Among 15 crystals of space group Cmm2, one with a mean nearest-neighbour distance of 2.22 Å, within 0.03 Å, was to be found. Candidates were calculated one at a time with MACE-MPA-0 in MACE. The following table lists the mean atomic mass of each candidate, as already known:

| candidate | mean atomic mass (u) |
|---|---|
| ZrHf4Pb5O15 | 83 |
| ZrCo5NiSi6 | 47 |
| FeCo7 | 59 |
| HfSiGeSnO8 | 44 |
| MnCoF4 | 32 |
| Hf2NbIrO8 | 64 |
| Hf2TiSiO8 | 47 |
| SiGe2SnO8 | 35 |
| Mg3Sb2As2P2 | 59 |
| Zr2V3W4Mo | 117 |
| Hf2GeSnO8 | 56 |
| GaIn3As2N2 | 74 |
| Ga2In2SbP3 | 73 |
| ZrHfTi2S8 | 52 |
| TaNbMo2 | 116 |

Earlier results for crystals of space group Cmm2 show that those with a higher mean atomic mass mostly have a larger mean nearest-neighbour distance, and this was used to guide the choice of candidates.

For Hf2TiSiO8, the first candidate, the mean nearest-neighbour distance came out as 1.90 Å.

Too low, so the search moved to a higher mean atomic mass, choosing GaIn3As2N2 at 74 u. It gave 2.21 Å.

With this value the target of 2.22 Å is reached within the tolerance, and this crystal was taken as the answer after two runs.